Finding the pressure at which PtSnSe2S2 (Pm) reaches a chosen band gap

For PtSnSe2S2 (Pm), the question is what pressure gives a band gap of 0.292 eV, within 0.020 eV. Runs at different settings were calculated in VASP with LAK. The crystal structures used here had been relaxed beforehand with a different method, PBE+D3(BJ). No settings other than 0, 2, 4 and 8 GPa can be used in the calculations.

At 0 GPa, the first calculation gives 0.635 eV. Since the first result was too high and it came from the setting at the very end of the range, the search had to move in the only direction left. This led to 2 GPa, which gave 0.371 eV. The last step went the right way but not far enough, so the next run goes further, to 4 GPa. This gives 0.298 eV. This result is close enough to the target of 0.292 eV, and the search stops after three runs.

Below, the runs are shown together in one table, in the same order as they were carried out.

```
pressure (GPa),band gap (eV)
0,0.635
2,0.371
4,0.298
```